Goal: find which of 14 crystals of space group R3m that contain selenium has a Young's modulus of 43.2 GPa, within 2.0 GPa. We calculate the Young's modulus one candidate at a time with Stillinger-Weber in LAMMPS.

For a start, here is the mean nearest-neighbour distance of each candidate from earlier calculations.

| candidate | mean nearest-neighbour distance (Å) |
|---|---|
| Zn4CdTe4Se | 2.6027 |
| Zn2Hg2TeSe2S | 2.5098 |
| Zn2Hg6Te6SeS | 2.5882 |
| Zn4Te3Se | 2.5676 |
| Hg2SeS | 2.5608 |
| ZnCdSeS | 2.4268 |
| Zn5TeSe2S2 | 2.4230 |
| Hg7Se2S5 | 2.5514 |
| Zn4CdSe3S2 | 2.4143 |
| Zn2SeS | 2.3827 |
| Cd2SeS | 2.5503 |
| Cd4HgSe2S3 | 2.5467 |
| ZnHg6Te6Se | 2.7318 |
| Zn4Cd3Se3S4 | 2.4253 |

Earlier results for crystals of space group R3m that contain selenium show that those with a larger mean nearest-neighbour distance mostly have a lower Young's modulus, which helps pick the next candidate. First candidate: Hg2SeS, with a Young's modulus of 57.1 GPa. The last result is above the target, so the search moves to a larger mean nearest-neighbour distance. Zn4CdTe4Se, with 2.6027 Å, gives 57.8 GPa. Not what the rule of thumb predicted: Zn4CdTe4Se is further off. Mean nearest-neighbour distance isn't everything here. On to the next. Since the value exceeds the target, the next candidate is ZnHg6Te6Se, whose mean nearest-neighbour distance is larger at 2.7318 Å. Its result is 43.1 GPa. This one fits 43.2 GPa within the tolerance, so the search ends here after three runs.